Reaching a target mean nearest-neighbour distance in Pt8Si7Ge (Pm) by adjusting the biaxial strain in the (010) plane

At what biaxial strain in the (010) plane does the mean nearest-neighbour distance of Pt8Si7Ge (Pm) come to 2.418 Å, within 0.001 Å? Calculations with PBEsol in VASP answer this. The available settings are limited to -2.25, -1.5, -0.75 and 0 %.

Our first try is at -0.75 %, which gives 2.422 Å. Our current value is too high, and stretching a crystal usually moves its atoms apart. The search therefore moves to -2.25 %, which gives 2.413 Å. Drawing a straight line through the last two results, we expect the target near -1.42 %. We take the closest available setting, -1.5 %, and get 2.418 Å. The result falls within the tolerance, so the search is finished after three runs.